For KCl (rock salt), we want the share of K replaced by Rb that gives a longitudinal speed of sound of 3.5 km/s within 0.1 km/s. Calculations with PBEsol in VASP 6.6.1 settle this. The set of possible settings is limited to 0, 25, 50, 75 and 100 %.

Our first run is at 75 %. It yields 3.3 km/s. The value is below the target. Since one run gives no direction, we try 50 % next, which gives 3.5 km/s. This is within the tolerance, so the search ends here.